### HfS2 (CdI2 type): choosing the pressure to reach a given maximum zone-centre phonon frequency without LO shift

Calculations with VASP 6.6.1 at the HSE06+D3 level were used to find the pressure for which the maximum zone-centre phonon frequency without LO shift of HfS2 (CdI2 type) lies within 2 cm⁻¹ of 359 cm⁻¹. I could run the calculations only at the following settings: 0, 2, 4 and 8 GPa.

The starting point was 2 GPa, where the value came out as 348 cm⁻¹. Too low a value and no indication of direction led to a second run, at 4 GPa, which yielded 358 cm⁻¹. This is within the tolerance, so the search ended there after two runs.